## BiSbSe3 (single layer): finding the biaxial strain in its plane that gives the wanted film height

I wanted the biaxial strain in its plane at which BiSbSe3 (single layer) has a film height of 6.83 Å, to within 0.02 Å. To find it, I ran MACE-MPA-0 in MACE. Runs are possible at 0, +1, +2 and +4 % and at no other settings.

Starting at 0 %, I get 6.91 Å. The next run uses +2 % and gives 6.73 Å. I chose it because the first run, made at the extreme setting, gave a result that was too high, so only settings on one side were left. Drawing a straight line through the last two results puts the target near +0.9 %. So next is +1 %, giving 6.82 Å. That is close enough to 6.83 Å, so I ended the search here.